The share of Ge replaced by Sn required for the density of Ge (diamond) to reach 5.112 g/cm³, within a tolerance of 0.030 g/cm³, is located by a series of PBE runs in Quantum ESPRESSO. The accessible settings were limited to 0, 25, 62.5, 75 and 100 %, and no intermediate values were considered.

A value of 5.369 g/cm³ results from the initial calculation at 100 %. The value from the first run at an extreme setting was found to be too high, which left settings on one side only. 62.5 % was taken next and gave 5.341 g/cm³. The direction is confirmed but the distance is too short, so the next run is placed at 25 %. It results in 5.202 g/cm³. A straight line through the last two runs reaches the target at about 1 %. The nearest available setting, 0 %, gives 5.054 g/cm³. No setting meets the tolerance. The neighbouring settings 0 % and 25 % give results either side of the target of 5.112 g/cm³, but neither lies close enough. The nearer is 0 %, with 5.054 g/cm³, and a straight line between the two results reaches 5.112 g/cm³ at about 10 %.

The runs are summarized below in chronological order.

```
share replaced (%)	density (g/cm³)
100	5.369
62.5	5.341
25	5.202
0	5.054
```